### Screening sheets that contain chlorine for a target electron affinity

My aim is a crystal among 8 sheets that contain chlorine with an electron affinity of 4.572 eV, give or take 0.040 eV. I run r2SCAN calculations in GPAW 26.7.0 for one candidate after another. All structures were relaxed beforehand with PBEsol, and I kept them fixed for the calculations reported here.

The table below gives the band gap of each candidate, as known from earlier calculations.

| candidate | band gap (eV) |
|---|---|
| ZrHfP2ICl | 1.361 |
| ZnPbCl6 | 2.139 |
| CaCdCl4 | 4.883 |
| LiBiCl4 | 3.283 |
| CrCl3 | 2.643 |
| NaBiCl4 | 3.211 |
| KBiCl4 | 3.081 |
| ZnCdCl4 | 4.904 |

For sheets that contain chlorine, the electron affinity is mostly smaller where the band gap is larger, according to earlier results. This guided my choice.

First I calculated LiBiCl4, and the electron affinity is 4.388 eV.

The value is too low. So the next pick is KBiCl4, whose band gap is smaller, at 3.081 eV. It gives 4.582 eV.

With this result, I have found the crystal I was looking for, after two runs.